This search looks for the biaxial strain in the (010) plane that brings the mean nearest-neighbour distance of Sc2GaInCd2O8 (C2/m) to 2.093 Å within 0.001 Å. All runs use PET-OMat-S in UPET. Runs are possible only at the following settings: -3, -2, -1 and 0 %.

A first run at 0 % comes out at 2.106 Å. Our value at this stage is too high, and stretching a crystal usually moves its atoms apart. The next setting is therefore -2 %, with a result of 2.093 Å. That is close enough to 2.093 Å, and the search stops after two runs.